I want the strain along [100] under uniaxial stress that brings the minimum direct gap of SiGe2Sn (Cm) to 0.37 eV, within 0.01 eV, and I find it through r2SCAN calculations in VASP 6.6.1. For the structures, I used the result of a relaxation with LDA done before these runs. In this workflow I am limited to the settings -1, 0, +1 and +2 %.

At +2 %, the first calculation yields 0.34 eV. Run one was made at the extreme setting and fell short of the target. With the remaining settings all on one side, 0 % came next. Its result was 0.41 eV. A straight line through the last two runs reaches the target at about +1.1 %. The nearest available setting is +1 %, which gives 0.37 eV. This result is close enough to the target of 0.37 eV, and I end the search after three runs.

For reference, here are all the runs from this workflow in the order in which they were carried out.

| strain (%) | minimum direct gap (eV) |
|---|---|
| 2 | 0.34 |
| 0 | 0.41 |
| 1 | 0.37 |